This run series determines the biaxial strain in the (10-10) plane at which the density of NbMoSeS3 (P3m1) reaches 5.05 g/cm³, within 0.02 g/cm³. Each run is a rev-vdW-DF2 calculation in VASP. The available settings are limited to -2.4, -1.2, 0, +1.2 and +2.4 %.

The search starts at 0 %. The result is 5.26 g/cm³. The current value is too high. It is known that stretching a crystal usually lowers its density. The search therefore moves to +1.2 %, which gives 5.16 g/cm³.

A straight line through the last two runs reaches the target at about +2.5 %. The nearest available setting is +2.4 %. The run at +2.4 % gives 5.06 g/cm³. The result matches the target of 5.05 g/cm³ within the tolerance. No further runs are needed.